# Target transverse speed of sound in crystals that contain arsenic

We search 12 crystals that contain arsenic for a transverse speed of sound of 2.70 km/s, within 0.05 km/s. One candidate is calculated at a time, with PET-OMAD-S+D3(BJ) in UPET 0.3.1. The table lists the mean nearest-neighbour distance of each candidate from earlier calculations.

| candidate | mean nearest-neighbour distance (Å) |
|---|---|
| Ga6SbAsP4 (Cm) | 2.357 |
| Ga2In3As5 (Imm2) | 2.486 |
| In7Sb2As5 (R3m) | 2.640 |
| Ga5As3P2 (Imm2) | 2.360 |
| AlIn2As3 (P3m1) | 2.518 |
| Al3GaAs2P2 (Pm) | 2.364 |
| Al3AsP2 (Imm2) | 2.360 |
| Ga6As5P (P3m1) | 2.399 |
| In2AsP (P3m1) | 2.546 |
| Al5GaAs2P4 (Cm) | 2.359 |
| Al4Ga2AsP5 (Cm) | 2.347 |
| Al2In2SbAs2P (P1) | 2.461 |

Earlier results for crystals that contain arsenic show that those with a larger mean nearest-neighbour distance mostly have a lower transverse speed of sound. This guides the choice. The search begins with Al4Ga2AsP5, which gives 3.59 km/s. Too high. We pick a candidate with a larger mean nearest-neighbour distance, Ga2In3As5 (2.486 Å). The result is 2.23 km/s. The last two results give a linear estimate: a mean nearest-neighbour distance of about 2.438 Å. Of the candidates left, Al2In2SbAs2P is closest, at 2.461 Å. It gives 2.42 km/s. A straight line through the last two results points to a mean nearest-neighbour distance of about 2.424 Å. So Ga6As5P, with 2.399 Å, is next. This gives 2.72 km/s. The search is complete. This is the crystal it was looking for.